Dependence of the band gap of Li2TaNbO6 (I4mm) on biaxial strain in the (001) plane

A target band gap of 1.96 eV, with a tolerance of 0.01 eV, is set for Li2TaNbO6 (I4mm). The required biaxial strain in the (001) plane is located by calculations with MS2 in VASP. Calculations can be carried out at -0.75, 0, +0.75 and +1.5 % and at no other settings.

The first run, at 0 %, gives 2.12 eV. The value exceeds the target. Since the direction is not known from a single run, a second run is made at +1.5 %, giving 1.97 eV. With this, 1.96 eV is reached within the tolerance, and no further setting is tried.